We searched for the pressure at which Ni3Cu3Sn2 (R-3m) had a lattice parameter a of 4.14 Å, allowing a deviation of 0.01 Å. All runs used PBE in GPAW. We restricted ourselves to 0, 4, 8 and 16 GPa, because no calculations could be carried out at any other setting.

As a starting point we chose 0 GPa. The result was 4.25 Å.

At this point the value was too high. We knew that pressure usually shortens the lattice parameters, so we chose 8 GPa as the next setting, on the side that this pointed to. It gave 4.18 Å.

The last two runs defined a straight line, which met the target at about 12.6 GPa. We chose 16 GPa as the nearest setting, and it gave 4.12 Å.

The results for 8 GPa and 16 GPa lay on either side of the target of 4.14 Å, but each was outside the tolerance. Because 8 GPa and 16 GPa were adjacent settings, the search stopped here. The nearest result came from 16 GPa, at 4.12 Å. Interpolating linearly, we found that the target would be met at about 13.3 GPa.